In this section, the biaxial strain in the (110) plane was sought at which the density of MnFe3 (P4/mmm) reached 7.88 g/cm³ to within 0.01 g/cm³. The runs were made with RPBE in VASP. Only the settings -2, -1, 0, +1 and +2 % were open to calculation.

Starting at 0 %, the calculation gave 8.01 g/cm³.

The value obtained so far was too high. Since stretching a crystal usually lowers its density, the next run used +1 %, which gave 7.95 g/cm³.

By a linear estimate through the last two points, the target lay at about +2.2 %. At +2 %, the nearest setting that could be used, the result was 7.88 g/cm³.

Since the value was within the tolerance, the search concluded, having required three runs in all.